### Finding the pressure that gives AlB3N4 (Amm2) the density I want

The aim is to locate the pressure for which the density of AlB3N4 (Amm2) comes to 2.375 g/cm³ within 0.006 g/cm³, using rVV10 in VASP. Keep in mind that the available settings are limited to 0, 0.5, 1, 1.5 and 2 GPa.

Starting at 0 GPa, the calculation yields 2.341 g/cm³.

At this point the result is too low. We know that pressure raises the density, so the search moves to 1 GPa, and that run gives 2.404 g/cm³.

Drawing a straight line through the two most recent points puts the target near 0.54 GPa, so the next run is at 0.5 GPa, the closest setting available, and it yields 2.374 g/cm³.

That meets the target within the tolerance, so we can stop here.